Calculations with PBE0+D3(BJ) in the unnamed code serve to locate the share of Sc replaced by Y at which ScAlInN3 (P3m1) reaches a band gap of 3.56 eV, within 0.01 eV. The crystal structures had been relaxed with PBEsol before these calculations. Runs are possible at 0, 25, 50, 75 and 100 % only, so the answer has to be one of these settings.

The first run, at 75 %, gives 3.39 eV. A second run at 100 % is needed, because the value is too low and one point alone does not show the direction. It gives 3.38 eV. The wrong direction was taken, so 50 %, on the other side, is tried next. It yields 3.49 eV. Drawing a straight line through the last two results puts the target at about 18 %. Of the available settings, 25 % is nearest, and it gives 3.56 eV. With this value inside the tolerance, the search stops after four runs.